A crystal with a chosen Young's modulus among crystals of four elements

Which of these 12 crystals of four elements comes to a Young's modulus of 308.8 GPa, within 10.0 GPa? Each is calculated in turn with LDA using the unnamed plane-wave code.

Previous calculations supply the following values of volume per atom:

```
candidate   structure  volume per atom (Å³)
HfSiGe2O8        C2/m                   9.5
Mg8SiGe2Sn     I4/mmm                  21.6
Y2ScAlN4         R-3m                  11.7
LuAl2BiO6      P4/mmm                   9.9
ZnFe2Co4Si     P4/nmm                  10.5
ZnCr6GeC2      P4/mmm                  10.7
MgSc4Al2Cd       R-3m                  19.5
Mg2SiGeAs4        I-4                  23.3
ZnCo6GeC2      P4/mmm                   9.7
ZnCd2Te2Se       Imm2                  28.8
ZrHfAs3Se        P4mm                  18.4
BaSrHf2O6       Fm-3m                  13.7
```

Within crystals of four elements, earlier results link a larger volume per atom to a lower Young's modulus in most cases. This points the search to the next candidate. For MgSc4Al2Cd, calculated first, the result is 115.6 GPa. Since the value falls short of the target, HfSiGe2O8 follows, with a smaller volume per atom of 9.5 Å³. It yields 351.2 GPa. The last two results, joined by a straight line, reach the target at a volume per atom of about 11.3 Å³. Next comes Y2ScAlN4, the closest left at 11.7 Å³, which gives 305.2 GPa. This result lies within the tolerance, which identifies the crystal being searched for.